One candidate at a time, the mean nearest-neighbour distance of 16 crystals that contain platinum is calculated with r2SCAN in the unnamed plane-wave code until one comes to 2.2910 Å within 0.0200 Å.

Listed below is the mean atomic mass of each candidate, known beforehand.

```json
[
  {"candidate": "GaPt3 (I4/mcm)", "mean atomic mass (u)": 163.74},
  {"candidate": "PtRu5 (R32)", "mean atomic mass (u)": 116.74},
  {"candidate": "Pt2Si (antifluorite)", "mean atomic mass (u)": 139.41},
  {"candidate": "Al3NiCuPt (Amm2)", "mean atomic mass (u)": 66.38},
  {"candidate": "DyPt2Si2 (P4/nmm)", "mean atomic mass (u)": 121.77},
  {"candidate": "Fe2Ni4Pt3 (C2/m)", "mean atomic mass (u)": 103.52},
  {"candidate": "YPt2SnP (P4/nmm)", "mean atomic mass (u)": 125.75},
  {"candidate": "Ag2Pt (CdI2 type)", "mean atomic mass (u)": 136.94},
  {"candidate": "NiPtGe2 (P2_1/c)", "mean atomic mass (u)": 99.76},
  {"candidate": "AgPt3 (Cu3Au type)", "mean atomic mass (u)": 173.28},
  {"candidate": "Cu2AgPt (P4mm)", "mean atomic mass (u)": 107.51},
  {"candidate": "La2Pt2BiSb (P-4m2)", "mean atomic mass (u)": 166.45},
  {"candidate": "Na2PtC2 (P-3m1)", "mean atomic mass (u)": 53.02},
  {"candidate": "Co3PtSi8 (C2/m)", "mean atomic mass (u)": 49.71},
  {"candidate": "ZrPtSi2 (Pmn2_1)", "mean atomic mass (u)": 85.62},
  {"candidate": "YPtGe (half-Heusler)", "mean atomic mass (u)": 118.87}
]
```

Earlier results suggest that, within crystals that contain platinum, the mean nearest-neighbour distance is mostly larger where the mean atomic mass is higher. This informs the next choice.

First comes Al3NiCuPt. Its mean nearest-neighbour distance is 2.5050 Å. As the value is above the target, Co3PtSi8 is chosen next for its lower mean atomic mass of 49.71 u. It yields 2.3001 Å. This crystal is the one sought, and the search ends.